Calculations with PBEsol in the unnamed code search 10 crystals that contain cadmium for a transverse speed of sound of 2.187 km/s, within 0.040 km/s. One candidate is calculated at a time. The table lists the candidates with their mean nearest-neighbour distance. The values come from earlier calculations.

```
candidate          mean nearest-neighbour distance (Å)
Zn2CdHgS4 (P3m1)                                  2.39
HgCdTe2 (R3m)                                     2.81
ZnCd5Se3S3 (P3m1)                                 2.51
Mg2ZnCdS4 (P3m1)                                  2.41
Li4Cd2GeSnS8 (Pm)                                 2.35
CdAg2Au (P-3m1)                                   2.89
MgBe4CdTe6 (P3)                                   2.48
ZnCdSn2As2P2 (P1)                                 2.45
ZnBe2Cd3Te6 (P1)                                  2.54
Zn2Cd2Te3Se (C2)                                  2.57
```

For crystals that contain cadmium, earlier results link a larger mean nearest-neighbour distance with a lower transverse speed of sound in most cases. The choice of the next candidate followed this rule.

The first calculation, for Mg2ZnCdS4, gives 2.424 km/s. The value is too high. The search moves to a larger mean nearest-neighbour distance. ZnCd5Se3S3, with 2.51 Å, gives 1.846 km/s. A straight line through the two latest results points to a mean nearest-neighbour distance near 2.45 Å. ZnCdSn2As2P2 has a mean nearest-neighbour distance of 2.45 Å, the closest among those left. The result is 2.441 km/s. By a linear estimate, the target lies at a mean nearest-neighbour distance of about 2.48 Å. The nearest candidate left is MgBe4CdTe6 (2.48 Å). It gives 2.215 km/s. This crystal is the one sought. The search needed four runs in total.